Finding the strain along [100] under uniaxial stress that gives ZrHfTi2O8 (Cmm2) a set maximum zone-centre phonon frequency without LO shift

We look for the strain along [100] under uniaxial stress that brings the maximum zone-centre phonon frequency without LO shift of ZrHfTi2O8 (Cmm2) to 797 cm⁻¹, to within 1 cm⁻¹, with r2SCAN calculations run in the unnamed plane-wave code. Calculations are limited to the settings -1, -0.5, 0, +0.5 and +1 %.

Starting point: 0 %, giving 803 cm⁻¹. Since one run cannot tell which way lowers the value, the next run is at -0.5 %, giving 808 cm⁻¹. From a straight line through the last two points, the target lies at about +0.60 %. At +0.5 %, the nearest available setting, the run gives 797 cm⁻¹. The result is close enough to 797 cm⁻¹, and the search ends here.